We search 12 point defects in crystals that contain lead for a maximum gap near the Fermi level of 0.951 eV, within 0.080 eV, with one r2SCAN calculation in VASP per candidate. The table lists the distance to the site's neighbours of each candidate from previous calculations.

```
candidate  crystal structure                      defect  mean distance to neighbours (Å)
PbSbS2Br                C2/m  As-doped, cell of 30 atoms                             2.84
PbF2                fluorite  Ba-doped, cell of 24 atoms                             2.64
BaHf2PbO6               Pmm2                     8.33% N                             2.16
TiSnPb2O6                R3m  In-doped, cell of 30 atoms                             2.27
ZrTiPb2O6               I4mm   N-doped, cell of 30 atoms                             2.07
Li2GePbS4              I-42m  Al-doped, cell of 32 atoms                             2.24
Pb2TeSe                   Pm  Sb-doped, cell of 24 atoms                             3.05
Pb3O4                   Pbam  Ga-doped, cell of 28 atoms                             2.32
Pb6Te5Se                P2/m   S-doped, cell of 24 atoms                             3.15
RbPb2PBr2              P-6m2                      25% Se                             3.20
SnPb4Te5                R-3m  Bi-doped, cell of 30 atoms                             3.21
Ba2HfPbO6              Fm-3m  Ta-doped, cell of 40 atoms                             2.03
```

Among point defects in crystals that contain lead, a larger distance to the site's neighbours has mostly gone with a smaller maximum gap near the Fermi level in earlier results. The choice is guided by this.

1. The first candidate, RbPb2PBr2 with 25% Se, gives 0.383 eV.
2. Too low. The next candidate has a smaller distance to the site's neighbours: Sb-doped Pb2TeSe, at 3.05 Å, gives 0.739 eV.
3. A straight line through the last two results puts the target at a distance to the site's neighbours of about 2.96 Å. Of those left, As-doped PbSbS2Br (2.84 Å) comes nearest and gives 0.963 eV.

This is the crystal sought, and the search ends.